We search 10 crystals of three elements for an estimated Vickers hardness of 10.7 GPa, within 0.3 GPa. Each candidate is calculated in turn with PET-OMAD-S in UPET 0.3.1.

The bulk modulus of each candidate is known from earlier calculations. The values are listed below.

```
candidate	structure	bulk modulus (GPa)
Al4SbAs3	P-43m	62
Al2GaP3	P3m1	81
Ga6As5P	P3m1	66
Si7Ge8Sn	P-4m2	72
Si3Sn3N8	R3	173
Si3GeSn2	P3m1	60
In2AsP	Ima2	59
Si7SnC8	R3m	199
In3AsP2	Imm2	61
Si4GeSn3	P-43m	61
```

The choice follows a trend seen in earlier results for crystals of three elements. Those with a higher bulk modulus mostly have a higher estimated Vickers hardness. For Al2GaP3, the first candidate, the estimated Vickers hardness is 6.5 GPa. The result is too low. We turn to a higher bulk modulus and choose Si3Sn3N8 (173 GPa). It yields 10.6 GPa. With 10.6 GPa, Si3Sn3N8 meets the target. The search ends after two runs.